For Y2InN3 (P-3m1), the mean nearest-neighbour distance should reach 2.3650 Å, within 0.0030 Å. The task is to find the pressure at which this happens. Each run is a PET-MAD-S 1.6+D3(BJ) calculation in UPET 0.3.1. We were limited to runs at 0, 5, 10 and 15 GPa.

I started at 10 GPa. This gives 2.3436 Å.

So far the result is too low. Since pressure usually brings the atoms closer together, the next setting should be 0 GPa. The run with 0 GPa gives 2.3871 Å.

A straight line through the last two runs reaches the target at about 5.1 GPa. The nearest available setting is 5 GPa. It gives 2.3642 Å.

This result is within the tolerance of the target. The search ends here.